For Hf2TiSe3S3 (single layer), the biaxial strain in its plane is varied until the mean nearest-neighbour distance reaches 2.517 Å, within 0.001 Å. Each value comes from PET-OMat-S+D3(BJ) in UPET. Settings available for runs: 0, +1, +2 and +3 %. Intermediate values are not covered.

The first run, at 0 %, gives 2.510 Å. So far the result is too low. It is known that stretching a crystal usually moves its atoms apart, so +2 % is the next setting to try. It gives 2.524 Å. A straight line through the last two runs reaches the target at about +1.0 %. The nearest available setting is +1 %, which gives 2.517 Å. With this result inside the tolerance, the search is complete.